**Finding the biaxial strain in the (0001) plane at which MnTe (NiAs type) reaches a wanted mean nearest-neighbour distance**

The task is to find the biaxial strain in the (0001) plane that brings the mean nearest-neighbour distance of MnTe (NiAs type) to 2.7594 Å within 0.0020 Å. I use PBEsol in VASP 6.6.1 for each run. I can only carry out calculations at -2, -1, 0, +1 and +2 % and at no other setting.

The first run, at 0 %, gives 2.7816 Å.
With the value too high, I use the fact that stretching a crystal usually moves its atoms apart and pick -2 % next. This gives 2.7585 Å.
That is close enough to the target of 2.7594 Å, and I stop.